Searching crystals of four elements for a given band gap

Which of 14 crystals of four elements has a band gap of 0.80 eV, to within 0.10 eV? The band gap is calculated with PBE in GPAW, one candidate at a time. The structures used here were relaxed in advance at the PBEsol level.

Known in advance for every candidate is its mean atomic mass, given here.

| candidate | mean atomic mass (u) |
|---|---|
| Ba2NbRuO6 (P4/mmm) | 56 |
| Hf3Nb3SnSb (R3) | 132 |
| WMoTeO9 (P3m1) | 46 |
| AlGa4InN6 (Cm) | 42 |
| HfTiCr2N4 (P2/m) | 48 |
| HfSi2SnO8 (I-4) | 40 |
| Ba2ZrTiO6 (Pmm2) | 51 |
| Cs2Sn2Br3Cl3 (P4mm) | 85 |
| RbNaH2O2 (Pm) | 24 |
| Si5Ge4Sn3C4 (Pm) | 52 |
| CdSnAsP (R3m) | 84 |
| Cs2AgBiBr6 (Fm-3m) | 106 |
| Mg2HfTiO6 (P4/mmm) | 37 |
| Ge2BiSb3S8 (C222) | 70 |

In earlier results for crystals of four elements, the band gap was mostly smaller where the mean atomic mass was higher. This rule, limited to crystals of four elements, informs the selection.

The search starts with Ba2ZrTiO6, whose band gap comes out at 2.41 eV. Above the target, so the search moves to a higher mean atomic mass. Cs2Sn2Br3Cl3, with 85 u, gives 0.76 eV. This is the crystal in question, and the search ends.